Search among 12 crystals that contain zirconium for a longitudinal speed of sound of 8.338 km/s, within 0.070 km/s. Each longitudinal speed of sound is calculated separately, with rigid-ion Morse in LAMMPS 22 Jul 2025. We start from known values. Earlier calculations give the following mean nearest-neighbour distance for the candidates:

| candidate | structure | mean nearest-neighbour distance (Å) |
|---|---|---|
| BaSrZrSnO6 | F-43m | 2.227 |
| SrZrO3 | P4/mbm | 2.208 |
| ZrMn2SnO6 | R3 | 2.073 |
| Zr4TiSn3O16 | Pmm2 | 2.043 |
| Ba2ZrGeO6 | P4/mmm | 2.140 |
| ZrSiGeSnO8 | Pmmm | 1.911 |
| Zr2GeSnO8 | Immm | 1.969 |
| Ba3Zr2SnO9 | P4/mmm | 2.251 |
| Sr2ZrSnO6 | Fm-3m | 2.213 |
| ZrGeO4 | P2/c | 1.875 |
| Zr2TiSiO8 | Cmmm | 1.896 |
| BaSr2Zr3O9 | P4/mmm | 2.255 |

The choice rests on earlier results for crystals that contain zirconium. In these, the longitudinal speed of sound mostly falls as the mean nearest-neighbour distance rises.

1. First candidate: Ba2ZrGeO6, giving 7.020 km/s.
2. Since the result is too low, the next candidate has a smaller mean nearest-neighbour distance. This is Zr2TiSiO8, with 1.896 Å. Its result: 9.426 km/s.
3. Linear estimate from the last two results: a mean nearest-neighbour distance of about 2.006 Å. The nearest remaining candidate is Zr2GeSnO8 (1.969 Å). Result: 8.340 km/s.

Zr2GeSnO8 reaches the target with 8.340 km/s.